Finding a crystal with a given formation energy among crystals of space group P3m1 that contain carbon

Among 9 crystals of space group P3m1 that contain carbon, we look for a formation energy of 0.453 eV/atom with a tolerance of 0.070 eV/atom. The formation energy of each candidate is calculated with r2SCAN+rVV10 in VASP 6.6.1, one at a time. The following table gives the volume per atom of the candidates, taken from earlier calculations.

| candidate | volume per atom (Å³) |
|---|---|
| GeSn6C5 | 17.685 |
| Si3C | 14.631 |
| HfTiNb2C2N2 | 10.884 |
| Ge3C | 17.125 |
| Ge5SnC2 | 19.711 |
| Ta3Ge2Pb3C4 | 18.931 |
| SiGe5C2 | 18.080 |
| TiTaNb2C2 | 13.803 |
| TaNb2MoC2 | 13.637 |

Earlier results for crystals of space group P3m1 that contain carbon show that those with a larger volume per atom mostly have a higher formation energy. This rule guides the choice of the next candidate.

Candidate 1 is Ge5SnC2, with a calculated formation energy of 1.090 eV/atom. Too high. Following the rule of thumb, we pick GeSn6C5, with a smaller volume per atom of 17.685 Å³. The result is 0.714 eV/atom. From the last two results, a straight line points to a volume per atom near 16.279 Å³. Ge3C is nearest among those left, with 17.125 Å³, and gives 0.569 eV/atom. The value exceeds the target, so a crystal with a smaller volume per atom comes next. For Si3C, with 14.631 Å³, the result is 0.278 eV/atom. The search stops after four runs without a result. According to the results so far and the guiding rule, the volume per atom of the wanted crystal should lie between 14.631 Å³ and 17.125 Å³. No candidate left untried lies within this interval. The closest value came from Ge3C: 0.569 eV/atom.